A search among films that contain mercury for a chosen electron affinity

Using PBE in the unnamed plane-wave code, I calculated the electron affinity for one candidate at a time, to find which of 10 films that contain mercury reaches 4.60 eV within 0.04 eV.

For each candidate, the band gap has been calculated previously and is given in the following table.

```json
[
  {"candidate": "Cd3Hg2Se2S3(11-20)", "crystal structure": "R3m", "film": "4.3 Å", "band gap (eV)": 1.599},
  {"candidate": "Mg2ZnHgO4(010)", "crystal structure": "Amm2", "film": "12.0 Å", "band gap (eV)": 0.508},
  {"candidate": "CdHgTeS(11-20)", "crystal structure": "P3m1", "film": "6.7 Å", "band gap (eV)": 1.316},
  {"candidate": "ZnHg2TeS2(100)", "crystal structure": "Imm2", "film": "8.6 Å", "band gap (eV)": 1.147},
  {"candidate": "HgSnCO(11-20)", "crystal structure": "R3m", "film": "14.5 Å", "band gap (eV)": 0.231},
  {"candidate": "HgCdSe2(100)", "crystal structure": "Pmn2_1", "film": "11.0 Å", "band gap (eV)": 0.892},
  {"candidate": "Hg5Te3Se2(11-20)", "crystal structure": "R3m", "film": "9.2 Å", "band gap (eV)": 0.654},
  {"candidate": "Sr3Hg2PbCl12(11-20)", "crystal structure": "–", "film": "8 Å, Hg at the surface", "band gap (eV)": 2.318},
  {"candidate": "Hg3TeS2(11-20)", "crystal structure": "P3m1", "film": "4.4 Å", "band gap (eV)": 1.240},
  {"candidate": "HgTe(10-10)", "crystal structure": "P3_221", "film": "13.7 Å", "band gap (eV)": 0.723}
]
```

To choose the next candidate, I relied on earlier results for films that contain mercury: those with a larger band gap mostly show a smaller electron affinity. Starting with HgSnCO(11-20), I obtained an electron affinity of 5.07 eV. To bring the value down, the next crystal needed a larger band gap. I took HgCdSe2(100), with 0.892 eV, and the result was 4.68 eV. Joining the last two results by a straight line suggests a band gap of about 1.028 eV. I took ZnHg2TeS2(100) (1.147 eV), the nearest of those left, and obtained 4.41 eV. I regret that the search ended without finding a crystal that meets the requirement. By the rule that guided it and by the results obtained, the band gap of the wanted crystal should fall between 0.892 eV and 1.147 eV. No untried candidate lies in that interval. Of all the crystals computed, HgCdSe2(100) came closest, with 4.68 eV.